Longitudinal speed of sound of PtSn (NiAs type) as a function of pressure

The aim is to find the pressure at which PtSn (NiAs type) has a longitudinal speed of sound of 4.18 km/s, within 0.01 km/s. Method: PBEsol in VASP. Runs are possible only at the following settings: 0, 2, 4 and 6 GPa.

First run: 0 GPa, result 4.03 km/s. Starting at the extreme setting left a value that is too low. Every remaining setting lies on one side. The next run uses 4 GPa and gives 4.18 km/s. Close enough to the target. Search finished after two runs.